Which crystal has an elastic constant C12 of 16.03 GPa, within 4.00 GPa? There are 8 crystals with the spinel structure to choose from. We calculate the elastic constant C12 for one at a time, with PET-MAD-S 1.6 in UPET. Start with what is known. Earlier calculations give the following volumes per atom for the candidates.

| candidate | volume per atom (Å³) |
|---|---|
| ZrHf2N4 | 13.2 |
| MgIn2O4 | 12.7 |
| Na2WSe4 | 27.8 |
| ZnIn2O4 | 12.7 |
| MgAl2Se4 | 22.2 |
| Na2WS4 | 24.2 |
| In2CdO4 | 13.9 |
| CaIn2O4 | 14.2 |

To choose, we look at earlier results for crystals with the spinel structure. There, a lower elastic constant C12 mostly goes with a larger volume per atom.

1. First we calculate ZrHf2N4. This gives 173.57 GPa.
2. This is too high. So we pick a crystal with a larger volume per atom: Na2WS4, with 24.2 Å³. It gives 16.09 GPa.

This crystal meets the target of 16.03 GPa. We stop after two runs.